I want the biaxial strain in the (001) plane at which AlGaBiAs (I2_12_12_1) has a mean nearest-neighbour distance of 2.526 Å, to within 0.002 Å. The runs are r2SCAN calculations in VASP 6.6.1. My calculations are restricted to -2, -1, 0, +1 and +2 %, so the answer has to come from those runs.

Starting point: 0 %, giving 2.542 Å. The value so far is too high. Since stretching a crystal usually moves its atoms apart, I moved to -2 %, which gives 2.525 Å. The result matches the target of 2.526 Å closely enough, so I end the search.